The task is to find the biaxial strain in the (100) plane at which Pt2Se3S (Cm) has a density of 9.527 g/cm³, to within 0.009 g/cm³. The calculations use PBE+D3(BJ) in GPAW 26.7.0. The runs were limited to -1.6, -0.8, 0, +0.8 and +1.6 %, and any answer has to be chosen from among these settings.

A first calculation at +1.6 % yields 9.438 g/cm³.

Because stretching a crystal usually lowers its density, a result that is too low tells us which side to search on. The next run uses 0 % and gives 9.533 g/cm³.

This is within the tolerance, so the search ends here.

Exactly 9.527 g/cm³ would lie at about +0.101 %, according to an interpolation between the runs.